Task: find the pressure at which the volume per atom of Al4Cu11Ag (P-4m2) reaches 12.6 Å³, within 0.1 Å³. Calculations with MACE-MPA-0 in MACE 0.3.16 answer this. Permitted settings for the runs are 0, 3, 6 and 9 GPa. Intermediate values are not available.

At 9 GPa, the result is 12.1 Å³. The value is too low. Since pressure lowers the volume per atom, the next run uses 3 GPa, which gives 12.6 Å³. The target is met within the tolerance, which ends the search.